The target is a band gap of 3.152 eV, within 0.080 eV. There are 13 crystals that contain lithium to choose from. Each is calculated in turn with PBEsol in SIESTA.

We start from known values of the formation energy. Earlier calculations give them for all candidates, as listed below.

| candidate | structure | formation energy (eV/atom) |
|---|---|---|
| NaLi3Nb4O12 | R3 | -2.7525 |
| Li2AuSb | F-43m | -0.5374 |
| Li12CrMoN8 | P-4m2 | -0.9253 |
| LiZnInS2 | I-4m2 | -0.7293 |
| LiTlGe | P6_3mc | -0.0629 |
| Li2AgSn | F-43m | -0.3979 |
| LiMg2Cd3O8 | R3m | -1.1472 |
| LiVSO | R3m | -1.6951 |
| Li16TaNbP8O | R3 | -0.8200 |
| Li6In5Cd | P3m1 | -0.3264 |
| Li4IN | R-3m | -0.8697 |
| Li2TaNbO6 | P4/m | -2.6806 |
| NaLi2LaP2 | P-3m1 | -0.9489 |

For crystals that contain lithium, earlier results link the formation energy and the band gap. A higher formation energy mostly means a smaller band gap. The choice of candidates follows this rule. Li2AgSn is the first candidate. It gives 0.000 eV. Too low. A crystal with a lower formation energy is next. NaLi3Nb4O12 has -2.7525 eV/atom and gives 3.182 eV. This is the crystal we were looking for. No more candidates are needed.